## Search over share of Te replaced by Se for a target mean nearest-neighbour distance of NaSc2AgTe4 (P4/mmm)

The target was a mean nearest-neighbour distance of 2.726 Å for NaSc2AgTe4 (P4/mmm), with a tolerance of 0.010 Å, and the setting to find was the share of Te replaced by Se. All runs used PBEsol in GPAW 26.7.0. The set of settings open to calculation was 0, 25, 50, 75 and 100 %, and nothing else.

I started at 25 %, which gave 2.894 Å. The value was above the target, but a single run gave no direction, so I tried 50 % as well. That gave 2.815 Å. A linear estimate from the previous two points gave about 78 %. I ran the nearest available setting, 75 %, which gave 2.771 Å.

Still not far enough, though the direction was right, so I continued to 100 %. That gave 2.724 Å. That was within the tolerance of the target, so the search stopped there. Between the runs, an interpolation put the exact value of 2.726 Å at around 98.9 %.